**Searching films that contain aluminium for a target electron affinity**

This page records a search among 8 films that contain aluminium for an electron affinity of 3.732 eV (tolerance 0.008 eV). Calculations were done one by one with r2SCAN+D3(BJ) in GPAW. Before these calculations, the structures had been relaxed with r2SCAN.

The band gap of each candidate is already known from earlier calculations, and I list it in the table below.

| candidate | crystal structure | film | band gap (eV) |
|---|---|---|---|
| AlGa2SbAs2(100) | I-4m2 | 8.2 Å | 1.05 |
| AlGa2As2P(010) | Imm2 | 7.9 Å | 1.41 |
| AlIn2As3(100) | I-4m2 | 10.5 Å | 1.09 |
| AlGaPN(11-20) | P3m1 | 8.7 Å | 1.10 |
| Al3As2P(11-20) | P3m1 | 7.9 Å | 1.59 |
| AlP(10-10) | wurtzite | 10.0 Å | 2.19 |
| AlGa4As5(010) | Cm | 6.0 Å | 0.57 |
| AlGaInP3(010) | Cm | 7.9 Å | 1.71 |

For films that contain aluminium, earlier results point to a pattern: a larger band gap usually comes with a smaller electron affinity. That is what I went by here. For AlGaInP3(010), the first one I calculated, the electron affinity is 4.016 eV. Above the target, so I went to a larger band gap. AlP(10-10) (2.19 eV) gives 3.736 eV. This crystal fits the target within the tolerance, and I stopped the search after two runs.